### Pressure and the volume per atom of ScVGaAs (Pmn2_1)

For ScVGaAs (Pmn2_1), the question was at which pressure its volume per atom would equal 15.41 Å³, within 0.09 Å³. It was answered with PET-MAD-S 1.6 calculations run in UPET. Only 0, 4, 8, 12 and 16 GPa were available as settings for the runs.

The first calculation was done at 0 GPa and gave 16.41 Å³.

The value so far was too high. Since pressure lowers the volume per atom, the next run used 8 GPa, which gave 15.43 Å³.

This met the target within the tolerance. In all, two runs were made.